We searched for the biaxial strain in the (010) plane that brought the volume per atom of ZnCdSnO4 (Imma) to 13.07 Å³, to within 0.02 Å³, using PBEsol calculations in VASP. Only a fixed set of settings was available for the simulations: -1.6, -0.8, 0, +0.8 and +1.6 %.

A first calculation at 0 % yielded 12.82 Å³.
With the current value too low, the search drew on a basic fact: stretching a crystal usually gives it more volume. Following it, the next run was made at +1.6 % and gave 13.07 Å³.
This result fell within the tolerance, so no further runs were needed. In all, the search took two runs.